Among 13 crystals of space group P-62m, we look for a band gap of 0.99 eV, within 0.20 eV. The band gap of each candidate is calculated in turn, with PBE in ABINIT 10.8.3.

Earlier calculations provide the mean nearest-neighbour distance for all candidates, listed here.

| candidate | mean nearest-neighbour distance (Å) |
|---|---|
| Ta2NbN3 | 2.10 |
| Sr2H3NO6 | 1.35 |
| Ta2RuN3 | 2.08 |
| BaCl2 | 3.17 |
| Ba2H3NO6 | 1.37 |
| BaH2 | 2.70 |
| BaBr2 | 3.33 |
| Ta2MoN3 | 2.07 |
| Sc3CuSe2S3 | 2.37 |
| Ta2VN3 | 2.01 |
| Pt2Si | 2.43 |
| BaI2 | 3.58 |
| Sc3CuTe2S3 | 2.42 |

Among crystals of space group P-62m, a larger mean nearest-neighbour distance has mostly gone with a larger band gap in earlier results. This tells us where to look first.

1. We begin with BaBr2, which gives 3.89 eV.
2. Since we are above the target, we move to a smaller mean nearest-neighbour distance. The candidate is Ta2NbN3 (2.10 Å), and it gives 0.00 eV.
3. Drawing a straight line through the two latest results, we expect the target at a mean nearest-neighbour distance of about 2.41 Å. We take Sc3CuTe2S3, at 2.42 Å, and obtain 0.90 eV.

This crystal is the one we were looking for, since its result lies within the tolerance of the target.